In this part we want to find which of 13 point defects in crystals that contain platinum has a change in volume per atom of 3.329 %, within 0.200 %. The change in volume per atom is calculated for one candidate at a time with r2SCAN+SOC in the unnamed code.

The table below lists the distance to the site's neighbours of each candidate, taken from earlier calculations.

| candidate | crystal structure | defect | mean distance to neighbours (Å) |
|---|---|---|---|
| PtS | P4_2/mmc | Al-doped, cell of 32 atoms | 2.42 |
| PtBi2 | Pa-3 | 25% Ag | 2.93 |
| Pt2Si | P-62m | 16.7% Ni | 2.72 |
| PtMo3 | Pm-3n | Ag-doped, cell of 32 atoms | 2.80 |
| CoPtO2 | R-3m | Al-doped, cell of 28 atoms | 1.92 |
| InPt7 | Fm-3m | Ge-doped, cell of 32 atoms | 2.78 |
| PtSi | Pnma | 12.5% Zr | 2.76 |
| Cu3Pt | Cu3Au type | Ni-doped, cell of 32 atoms | 2.55 |
| AgPtBi2 | P-3m1 | Sb-doped, cell of 36 atoms | 2.84 |
| In2Pt | antifluorite | Ga-doped, cell of 24 atoms | 2.68 |
| ScInPdPt | F-43m | Tl-doped, cell of 32 atoms | 2.88 |
| AlPt | P2_13 | Ni-doped, cell of 64 atoms | 2.57 |
| AlPt3 | Cu3Au type | Au-doped, cell of 32 atoms | 2.78 |

To pick candidates, we used a trend from earlier results for point defects in crystals that contain platinum. There, a larger distance to the site's neighbours mostly comes with a larger change in volume per atom.

1. First we calculated Ga-doped In2Pt: −1.202 %.
2. That falls short of the target. Moving to a larger distance to the site's neighbours, we tried PtBi2 with 25% Ag at 2.93 Å, which gives 3.385 %.

The result for PtBi2 with 25% Ag, 3.385 %, is within the tolerance, so PtBi2 with 25% Ag is our answer. The search took two runs.